For Sc2AlGaO6 (P-6m2) I wanted the strain along [0001] under uniaxial stress at which the uniaxial stress reaches -1.69 GPa, within 0.30 GPa. I searched for it with PBEsol calculations in VASP. The settings are limited to -1.6, -0.8, +0.8 and +1.6 %, so any run has to use one of them.

I started at +0.8 %, which gave 1.65 GPa. The value so far is too high. Since more stretching needs more tensile stress, I moved to -1.6 %, which gave -3.28 GPa. A straight line through the last two runs reaches the target at about -0.83 %. The nearest setting available is -0.8 %, and it gave -1.65 GPa. Since this lies within the tolerance, no further runs were needed. The search took three runs in total.